For VCo (CsCl type), we search for the share of V replaced by Hf that gives a density of 10.19 g/cm³ within 0.20 g/cm³. The runs use r2SCAN-L in VASP. Calculations are available only at 0, 25, 50, 75 and 100 %.

The first run, at 100 %, gives 12.41 g/cm³. The search began at an end of the available settings. That result exceeds the target. The next candidate is 50 %, on the only side left. It yields 10.26 g/cm³. The target is reached within the tolerance. In total, two runs were made.